The task is to determine the biaxial strain in the (001) plane that brings the mean nearest-neighbour distance of In2CdSe4 (I-42m) to 2.620 Å, allowing a deviation of 0.001 Å. Each run is a PBEsol calculation in VASP. Consider only -2.4, -1.2, 0, +1.2 and +2.4 %, since runs at any other setting are not possible here.

Start with −2.4 %. The result is 2.602 Å. The value so far is too low. Since stretching a crystal usually moves its atoms apart, the next setting is −1.2 %. It gives 2.608 Å. From the last two runs, a linear estimate gives +1.2 %. The run at the nearest setting, +1.2 %, yields 2.620 Å. This lies within the tolerance, and the search ends.